# Finding a crystal with a given density among crystals of space group C2/m

The question was which of 13 crystals of space group C2/m had a density of 5.974 g/cm³, within 0.200 g/cm³. We calculated the density one candidate at a time, with LDA in CP2K 2026.2. The mean atomic mass of every candidate was already known and was listed as follows.

```json
[
  {"candidate": "Cd6Te3Se2S", "mean atomic mass (u)": 103.94},
  {"candidate": "SiGe", "mean atomic mass (u)": 50.36},
  {"candidate": "Ga4Te3Se3", "mean atomic mass (u)": 89.86},
  {"candidate": "Ti5CN4", "mean atomic mass (u)": 30.74},
  {"candidate": "ScInO3", "mean atomic mass (u)": 41.55},
  {"candidate": "MgCdCl4", "mean atomic mass (u)": 46.42},
  {"candidate": "Y6ScInN8", "mean atomic mass (u)": 50.33},
  {"candidate": "In2Ni3Bi2", "mean atomic mass (u)": 117.67},
  {"candidate": "B2PN", "mean atomic mass (u)": 16.65},
  {"candidate": "Bi4NClO4", "mean atomic mass (u)": 94.94},
  {"candidate": "Pb7Bi4Se13", "mean atomic mass (u)": 138.04},
  {"candidate": "ScIn2Cu3O6", "mean atomic mass (u)": 46.77},
  {"candidate": "CrFeB8", "mean atomic mass (u)": 19.43}
]
```

For crystals of space group C2/m, earlier results suggested that when the mean atomic mass was higher, the density was mostly higher too. That steered the choice. First up was CrFeB8. Its density was 4.570 g/cm³. With the result below the target, we chose ScInO3, which had a higher mean atomic mass at 41.55 u, and got 5.619 g/cm³. Joining the last two results with a straight line, we put the target at a mean atomic mass of roughly 49.04 u. We took Y6ScInN8, the closest one left at 50.33 u, and got 6.255 g/cm³. From the last two results, a straight line gave about 46.45 u as the mean atomic mass to aim for. Among the remaining crystals MgCdCl4 was closest, at 46.42 u, and it gave 3.465 g/cm³. It was too low, so we went for a crystal with a higher mean atomic mass. That was ScIn2Cu3O6, at 46.77 u, and it came out at 5.935 g/cm³. So this crystal was the one, and the search ended.